## Screening crystals of space group Cmmm for a target formation energy

Among 10 crystals of space group Cmmm, a crystal with a formation energy of -0.397 eV/atom, within 0.090 eV/atom, was sought. Candidates were calculated one after another with LDA in the unnamed plane-wave code.

Earlier calculations had provided the volume per atom for every candidate. These values are given in the following table.

| candidate | volume per atom (Å³) |
|---|---|
| ZrTiSi2 | 15.48 |
| Ga2CdAs2 | 19.50 |
| ZrNb3O8 | 11.72 |
| Ga2HgAs2 | 19.67 |
| NbAsO4 | 11.57 |
| TiW | 15.22 |
| TaRuO4 | 10.81 |
| AlAu | 16.14 |
| ZnGa2As2 | 18.05 |
| Co3PdSi8 | 12.90 |

Earlier results for crystals of space group Cmmm showed that those with a larger volume per atom mostly had a higher formation energy, and this guided the choice of candidates.

1. The search began with Ga2CdAs2, which gave 0.098 eV/atom.
2. To bring the value down, the search moved to a smaller volume per atom: ZnGa2As2, with 18.05 Å³, gave 0.107 eV/atom.
3. Against the rule of thumb, the result for ZnGa2As2 lay further from the target than before. The volume per atom therefore did not account for everything, and the search proceeded. As the result lay above the target, AlAu was taken next for its smaller volume per atom of 16.14 Å³, and it gave -0.334 eV/atom.

This crystal therefore matched the target of -0.397 eV/atom, and the search was complete after three runs.